Target: a formation energy of −3.114 eV/atom, within 0.100 eV/atom, among 9 crystals of space group I4mm. Each candidate is calculated in turn with r2SCAN in VASP.

Earlier calculations give the mean nearest-neighbour distance of each candidate, listed below.

<table>
<tr><th>candidate</th><th>mean nearest-neighbour distance (Å)</th></tr>
<tr><td>Mg4PbSe2S3</td><td>2.59</td></tr>
<tr><td>Hg4PbSe2S3</td><td>2.68</td></tr>
<tr><td>VW2Si5Ge</td><td>2.58</td></tr>
<tr><td>Ba2SrCaTi4O12</td><td>2.08</td></tr>
<tr><td>W3MoO12</td><td>1.82</td></tr>
<tr><td>Ca3HfMoO7</td><td>2.10</td></tr>
<tr><td>Ti3Al2Cu2</td><td>2.63</td></tr>
<tr><td>HfMoO5</td><td>1.86</td></tr>
<tr><td>Ca4SnAs</td><td>3.11</td></tr>
</table>

In crystals of space group I4mm, earlier results link a larger mean nearest-neighbour distance mostly to a higher formation energy. This trend guides which candidate comes next. We start with Ba2SrCaTi4O12, which gives −3.455 eV/atom. Since the value falls short of the target, Ca3HfMoO7 follows, with a larger mean nearest-neighbour distance (2.10 Å) and a result of −3.066 eV/atom. With the target of −3.114 eV/atom met within tolerance, this crystal ends the search. In total, two runs were made.